### On the share of S replaced by Se required for a specified lattice parameter c in SiS2 (I-42d)

Calculations with PBE in VASP 6.6.1 are used to find the share of S replaced by Se at which the lattice parameter c of SiS2 (I-42d) matches 9.213 Å, with a tolerance of 0.020 Å. Runs were possible at 0, 25, 50, 75 and 100 % only, and the discussion below is confined to these settings.

The search begins at 25 %, where the result is 8.838 Å. The value lies below the target. To establish the direction of the dependence, the calculation is repeated at 50 %, where the result is 8.983 Å. The straight line defined by the last two results crosses the target at roughly 90 %. The run at 100 %, the nearest setting, gives 9.211 Å. The deviation from the target is within the tolerance. The search is accordingly complete after three runs.